The aim was to find the pressure for which ZnInCuSb2 (Pmmm) has a lattice parameter c of 9.420 Å, to a tolerance of 0.010 Å. Calculations were carried out with PET-OMat-S in UPET. Runs are available at 0, 1.5, 3 and 6 GPa and at no other settings.

The first calculation, at 1.5 GPa, gave 9.486 Å. The current result was too high, and given that pressure usually shortens the lattice parameters, the appropriate next setting was 6 GPa. This run returned 9.324 Å. A linear estimate based on the last two runs places the target near 3.3 GPa. We therefore calculated at 3 GPa, the closest available setting, and obtained 9.418 Å. With this value inside the tolerance, the search was concluded.